The pressure at which Pt (fcc) reaches a target lattice parameter a

We sought the pressure at which the lattice parameter a of Pt (fcc) reaches 3.904 Å, within 0.002 Å, using MEAM calculations in LAMMPS 22 Jul 2025. No setting other than 0, 3, 6 and 12 GPa is accessible to the calculations.

We started at 12 GPa and obtained 3.869 Å. So far the result is too low. It is known that pressure usually shortens the lattice parameters. The search therefore moves to 6 GPa. There the value is 3.892 Å. The last two runs define a straight line that meets the target at roughly 2.9 GPa. The nearest setting we could use was 3 GPa, and it gave 3.904 Å. This lies within the tolerance of the target value. No further runs are needed.